## Searching crystals that contain titanium for a given longitudinal speed of sound

Here is the search for a longitudinal speed of sound of 6.905 km/s, within 0.080 km/s, among 12 crystals that contain titanium. Each candidate was calculated in turn with PET-OMat-S in UPET 0.3.1.

I have listed the volume per atom for every candidate below, as known from earlier calculations.

\begin{tabular}{lrr}
\hline
candidate & structure & volume per atom (Å³) \\
\hline
TiNbCrN3 & P-3m1 & 9.79 \\
TiTaSi2 & P4/mmm & 16.83 \\
Ba2TiSnO6 & Fm-3m & 13.90 \\
Ti4Co7Si3Ge3 & R3m & 12.78 \\
HfTi2W3N6 & P3m1 & 10.34 \\
Ti2PtSi2 & P4/mbm & 14.90 \\
TiRu2W & P4/mmm & 14.78 \\
ZrTi2V2N5 & Cm & 9.93 \\
Ti3IrSi4 & Pm & 14.53 \\
TiZnIn2N4 & P-6m2 & 13.64 \\
HfTi2CrN4 & Cmmm & 9.92 \\
Ti2SiN & R-3m & 12.65 \\
\hline
\end{tabular}

To choose, I relied on what earlier results show for crystals that contain titanium: where the volume per atom is larger, the longitudinal speed of sound is mostly lower.

Ti3IrSi4 came first and gave 6.232 km/s.

With the result too low, Ti2SiN came next because of its smaller volume per atom (12.65 Å³). It gave 6.931 km/s.

Since this is within the tolerance, this crystal is the answer, found after two runs.